## Thickness of a film with (111) faces needed for a given surface energy of Ni3Si (Cu3Au type)

The question is at which thickness of a film with (111) faces the surface energy of Ni3Si (Cu3Au type) reaches 2.20 J/m², within 0.01 J/m². Calculations with PBEsol in VASP answer it. Runs are available only at 4, 6, 8 and 10 Å.

At 10 Å, the first run gives 2.26 J/m². The starting setting was the most extreme one available. Its value exceeded the target. Settings on the far side do not exist, so the search moved the other way. With 8 Å, the value is 2.24 J/m². The direction was right, and the step was too small. At 4 Å, further on, the result is 2.17 J/m². Since the target is between the results at 4 Å and 8 Å, the next run is at 6 Å. It gives 2.20 J/m². This value lies close enough to the target of 2.20 J/m². The search is complete.

The following table gives every run from the text above. The rows follow the order of the runs.

| thickness (Å) | surface energy (J/m²) |
|---|---|
| 10 | 2.26 |
| 8 | 2.24 |
| 4 | 2.17 |
| 6 | 2.20 |